Strain along [001] under uniaxial stress needed for a given uniaxial stress in Sr2ZrSnO6 (I4/m)

At what strain along [001] under uniaxial stress is the uniaxial stress of Sr2ZrSnO6 (I4/m) equal to 2.197 GPa, within 0.400 GPa? PBEsol calculations in VASP 6.6.1 give the answer. The available settings are -1.6, -0.8, +0.8 and +1.6 %, and no others can be run.

At −0.8 % the result is −2.278 GPa.

The current value is too low. It is known that more stretching needs more tensile stress. This points to +0.8 %, and the run there gives 2.112 GPa.

That result is close enough to 2.197 GPa. The search stops after two runs.